Selecting by degree of spin polarisation near the Fermi level from a set of crystals that contain germanium

We look for a crystal with a degree of spin polarisation near the Fermi level of 24 %, give or take 2 %, among 8 crystals that contain germanium. The calculations use LDA in CP2K and are done for one candidate at a time.

We start from known values. The mean nearest-neighbour distance of each candidate has been calculated before, and the table shows the results.

```
candidate           mean nearest-neighbour distance (Å)
V2Ge2Te5 (P-3m1)                                  2.779
MnNi2Ge (Heusler)                                 2.445
Fe3Ge2 (P-6m2)                                    2.325
Co2Ni2SiGe (P3m1)                                 2.294
MnCoGe (P6_3/mmc)                                 2.362
Mn3Ge (Cu3Au type)                                2.513
Mn2CoNiGe2 (P-6m2)                                2.364
Mn5FeGe2 (Amm2)                                   2.447
```

Among crystals that contain germanium, a larger mean nearest-neighbour distance mostly goes with a higher degree of spin polarisation near the Fermi level, according to earlier results. This helps us choose the next candidate.

A calculation for V2Ge2Te5 comes first and yields 96 %. This is too high, so we turn to a crystal with a smaller mean nearest-neighbour distance: Mn2CoNiGe2, with 2.364 Å. It gives 19 %. The value falls short, which points to a crystal with a larger mean nearest-neighbour distance. For Mn5FeGe2 (mean nearest-neighbour distance 2.447 Å) the calculation yields 23 %. That matches the target of 24 %, and the search is complete.